# Biaxial strain in the (001) plane required for a target mean nearest-neighbour distance in Hf2TiCN2 (I4mm)

We want to find the biaxial strain in the (001) plane that brings the mean nearest-neighbour distance of Hf2TiCN2 (I4mm) to 2.1718 Å, within 0.0008 Å. The mean nearest-neighbour distance is calculated with PBEsol, using VASP. Calculations can be run only at the following settings: -1, -0.5, 0, +0.5 and +1 %.

The search begins at 0 %. The result is 2.1673 Å.

That is below the target, but one point does not tell which way to go. A run at +1 % gives 2.1586 Å.

The straight line through the last two points crosses the target at about -0.52 %. Running at -0.5 %, the closest available setting, gives 2.1717 Å.

This meets the target: at -0.5 %, the value is 2.1717 Å. In total, three runs were needed.

A complete record of the runs, kept in the order in which they were made, is given below.

```
strain (%),mean nearest-neighbour distance (Å)
0,2.1673
1,2.1586
-0.5,2.1717
```